Finding the biaxial strain in the (001) plane that gives WMoO6 (P2_1/m) a chosen minimum direct gap

At what biaxial strain in the (001) plane does the minimum direct gap of WMoO6 (P2_1/m) reach 2.35 eV, to within 0.03 eV? We answer this with calculations using rev-vdW-DF2 in Quantum ESPRESSO. Only the settings -1, 0, +1 and +2 % are open to calculation, and no values in between can be tried.

At 0 %, the starting point, the result is 1.97 eV.
This is too low, and a single run does not tell us which way to go. A second run at -1 % gives 1.76 eV.
A straight line through the last two runs reaches the target at about +1.8 %. The nearest setting available is +2 %, which gives 2.37 eV.
That is close enough to the target of 2.35 eV, so we stop.